The question was at which strain along [110] under uniaxial stress the transverse strain of GaAs (zinc blende) would reach 0.32 %, within 0.06 %, and we answered it with GFN1-xTB calculations in tblite 0.8.0. Only the settings -2.4, -1.2, +1.2 and +2.4 % are admissible for the calculations.

We opened with a run at -2.4 %. It returned 0.61 %. At this point the value was too high. We knew that a crystal that is stretched in one direction usually shrinks across it, so we moved to -1.2 %, which gave 0.31 %. This was close enough to 0.32 %, so no further runs were needed.